Finding the pressure that gives SiGe2C (Pmm2) a chosen lattice parameter b

We want to find the pressure at which SiGe2C (Pmm2) has a lattice parameter b of 3.6645 Å, give or take 0.0070 Å. To do so, we run calculations with PET-MAD-S 1.6 in UPET 0.3.1. The calculations can only be carried out at a fixed set of settings, namely 0, 3, 6, 9 and 12 GPa.

At 0 GPa, the starting point, the result is 3.7378 Å. It is known that pressure usually shortens the lattice parameters. Because the result obtained so far is too high, the next run uses 6 GPa, and it yields 3.6624 Å. This result is within the tolerance, which brings the search to an end.